This search aims to identify, among 13 crystals of space group P6_3/mmc that contain oxygen, one whose effective electron mass equals 0.66 mₑ within 0.03 mₑ. The effective electron mass of each candidate is computed individually with PBE in VASP. The following table gives, for each candidate, the band gap taken from earlier calculations.

\begin{tabular}{lr}
\hline
candidate & band gap (eV) \\
\hline
Zn4AlInO7 & 1.21 \\
Zn2GaInO5 & 1.16 \\
Zn2Al2O5 & 1.99 \\
Ba3BAsO3 & 1.51 \\
Sc2Zn2O5 & 2.46 \\
AlInO3 & 2.14 \\
Mg2In2O5 & 1.41 \\
Zn2Ga2O5 & 1.00 \\
CuScO2 & 2.38 \\
Zn2In2O5 & 0.72 \\
LiBiO2 & 0.66 \\
GaInO3 & 1.30 \\
YCuO2 & 2.64 \\
\hline
\end{tabular}

Earlier results show a trend for crystals of space group P6_3/mmc that contain oxygen: those with a larger band gap mostly have a larger effective electron mass. Candidates are chosen with this in mind.

The first crystal taken up is Zn2Al2O5, and its effective electron mass is found to be 0.29 mₑ. To bring the result up, a candidate with a larger band gap is needed. The next calculation is for Sc2Zn2O5, with a band gap of 2.46 eV, and gives 0.33 mₑ. This is below the target, so a crystal with a larger band gap is taken next. The choice is YCuO2, whose band gap is 2.64 eV, and it gives 0.73 mₑ. After three runs, the search ends without a crystal at the target of 0.66 mₑ. The results obtained and the search rule place the expected band gap between 2.46 eV and 2.64 eV, but no candidate that remains untested lies in that range. The nearest value was recorded for YCuO2, at 0.73 mₑ.